Finding the biaxial strain in the (0001) plane that gives SnSb2Te4 (R-3m) a target strain normal to the plane

At which biaxial strain in the (0001) plane does SnSb2Te4 (R-3m) attain a strain normal to the plane of 2.695 %, within 0.300 %? rVV10 calculations in the unnamed plane-wave code address this. We considered exclusively the values -2.4, -1.2, +1.2 and +2.4 %.

A first calculation at +1.2 % returns -1.325 %. Physical reasoning sets the next step: a crystal that is stretched in a plane usually gets thinner across it. As the value is too low, the search continues at -1.2 % and obtains 1.325 %. A straight line through the last two runs reaches the target near -2.4 %. The nearest available setting, -2.4 %, gives 2.668 %. The search ends at -2.4 % with 2.668 %, after three runs.